This section asks which pressure gives Zr2Fe2AsI (R3m) a volume per atom of 17.44 Å³, within 0.05 Å³, and answers it with PBEsol calculations in CP2K. Calculations can be done at 0, 2.5, 5 and 10 GPa and at no other setting.

The first value, obtained at 10 GPa, is 16.42 Å³.

It is known that pressure lowers the volume per atom. With the current value too low, the search continues at 2.5 GPa, which yields 17.13 Å³.

A straight line through the two latest results crosses the target near -0.8 GPa. The closest available setting is 0 GPa, and it yields 17.41 Å³.

The result lies close enough to 17.44 Å³, so the search stops after three runs.